We have 11 crystals that contain oxygen and want one with a minimum direct gap of 6.2 eV, allowing 0.1 eV. Calculations with QSGW in VASP 6.6.1 are made for one candidate at a time. We did not relax the structures with the same method: that step had already been done with PBEsol.

We start from the mean atomic mass of the candidates, known in advance and given in the following table.

```
candidate  structure  mean atomic mass (u)
ZnO        rock salt                    41
Si3SnO8         Cmmm                    28
Ga2O3           R-3c                    37
LaAl2BiO6      P-3m1                    50
MgO        rock salt                    20
In2O3           R-3c                    56
ZrSi3O8         Cmmm                    25
LaScAl2O6      P-3m1                    33
Ba2TiPbO6      Fm-3m                    63
Ba2HfTiO6      Fm-3m                    60
LiTaO3           R3c                    47
```

Among crystals that contain oxygen, a higher mean atomic mass has mostly gone together with a smaller minimum direct gap in earlier results, and this guides our choice.

Our first candidate, In2O3, has a minimum direct gap of 3.6 eV. The result is below the target. We therefore try Si3SnO8, with a lower mean atomic mass of 28 u, and obtain 7.1 eV. The result is above the target. We therefore try Ga2O3, with a higher mean atomic mass of 37 u, and obtain 6.2 eV. The result for Ga2O3, 6.2 eV, meets the target. Three runs were needed in all.